At what biaxial strain in the (001) plane does the density of ZrTiSn2S8 (C2/m) equal 3.90 g/cm³ to within 0.01 g/cm³? This is determined by r2SCAN calculations in GPAW. Calculations are available only at the following settings: -3.6, -2.4, -1.2 and 0 %.

The search begins at 0 %, where the value obtained is 3.83 g/cm³. The current result is too low, and stretching a crystal usually lowers its density. The search therefore moves to -2.4 %. Result: 3.98 g/cm³. From the last two runs a linear estimate gives about -1.1 %, so the next run is at -1.2 %, the nearest setting to it. It returns 3.90 g/cm³. The tolerance is met, and no further runs are needed. The search took three runs.